### Finding the pressure that gives AlGaO3 (Cm) a chosen lattice parameter c

For AlGaO3 (Cm), we search for the pressure that brings the lattice parameter c to 5.717 Å, allowing a deviation of 0.002 Å. All runs use PBEsol in VASP 6.6.1. Only the following settings are available for runs: 0, 1.5, 3 and 6 GPa.

Starting at 6 GPa, we find 5.697 Å.

Because pressure usually shortens the lattice parameters, a result that is too low points toward 1.5 GPa. Running at 1.5 GPa, we obtain 5.726 Å.

Drawing a straight line through the last two results, we expect the target near 2.9 GPa. We run at 3 GPa, the closest setting available, and obtain 5.716 Å.

This result is close enough to the target of 5.717 Å, and we stop here after three runs.